Search for a target Young's modulus among crystals of four elements

Among 14 crystals of four elements, I want the one whose Young's modulus comes to 66.7 GPa within 6.0 GPa. The Young's modulus is calculated with SevenNet-l3i5 in SevenNet 0.13.0, candidate by candidate.

The volume per atom of every candidate is known from earlier calculations. I list them here.

| candidate | structure | volume per atom (Å³) |
|---|---|---|
| GdCdHgPt | F-43m | 22.18 |
| LiAlSn2O6 | R3 | 10.93 |
| ZrHf2TaSi8 | C222 | 15.79 |
| CaLiAlCu | F-43m | 18.11 |
| NbGaPb2O6 | P4/mmm | 13.18 |
| Ta3Mo3Si2C4 | P-3m1 | 12.66 |
| Hf2TiCN2 | P3m1 | 11.36 |
| La2YH6F3 | R-3m | 15.79 |
| Ti2FeNiO6 | R3 | 10.62 |
| Co2Pd2Si3Ge | Pm | 13.76 |
| MgCd2Hg3S6 | P3m1 | 26.15 |
| Ni2CuAuSn4 | P2/m | 19.35 |
| HfTiW2Si4 | Pmm2 | 15.74 |
| PtSi5SnC5 | P3m1 | 12.64 |

For crystals of four elements, earlier results suggest that the Young's modulus is mostly lower where the volume per atom is larger. I pick candidates on that basis.

Run 1 is HfTiW2Si4, giving 129.1 GPa.

Too high, so next a crystal with a larger volume per atom: Ni2CuAuSn4, at 19.35 Å³. It gives 62.7 GPa.

This is the crystal sought. Search finished after two runs.